**Finding the pressure that gives ZrGeO4 (I4_1/a) its desired heat capacity at 300 K**

At which pressure does the heat capacity at 300 K of ZrGeO4 (I4_1/a) reach 17.7 J/(K·mol of atoms), within 0.1 J/(K·mol of atoms)? Calculations with PET-OMAD-S in UPET are used to answer this question. Within this study, a crystal can be computed at 0, 5, 10 and 15 GPa only.

At 0 GPa, the starting point, the calculation returns 18.3 J/(K·mol of atoms). Since the first run already used an extreme setting and its result came out too high, there was no choice about the direction of the next step. That step was 5 GPa, with a result of 18.0 J/(K·mol of atoms).

A straight line through the last two runs reaches the target at about 10.0 GPa. The nearest available setting is 10 GPa, which gives 17.7 J/(K·mol of atoms). The value is acceptably close to 17.7 J/(K·mol of atoms), and no further runs are required.